The task: find the strain along [0001] under uniaxial stress at which the density of GaN (wurtzite) comes to 6.05 g/cm³, within 0.01 g/cm³. The runs use Stillinger-Weber in LAMMPS 22 Jul 2025. Only a limited set of settings is available. It consists of -3, -2, -1 and 0 %.

The first run, at −2 %, gives 6.11 g/cm³. Our value is too high. Because stretching a crystal usually lowers its density, the search moves toward −1 %. That run gives 6.08 g/cm³. A straight line through the last two runs reaches the target near 0.0 %. The closest available setting is 0 %. It gives 6.05 g/cm³. It meets the tolerance. In total the search took three runs.